At what biaxial strain in the (110) plane does the density of ZrO2 (P4_2/nmc) come to 6.2 g/cm³, within 0.1 g/cm³? The runs below, done with PBE in VASP 6.6.1, answer this. I should say that runs are possible at -3, -1.5, 0, +1.5 and +3 % and at nothing in between.

Starting at 0 %, the result was 5.9 g/cm³.

The value so far is too low. Since stretching a crystal usually lowers its density, the next setting belongs on the side that corrects this, so I tried −1.5 %, which gives 6.0 g/cm³.

A straight line through the last two runs reaches the target at about −4.5 %. The nearest setting available is −3 %, which gave 6.2 g/cm³.

This result is close enough to 6.2 g/cm³, so no further runs are needed. The search took three runs in total.

Here are all the runs described above, in the order I made them.

```
strain (%),density (g/cm³)
0,5.9
-1.5,6.0
-3,6.2
```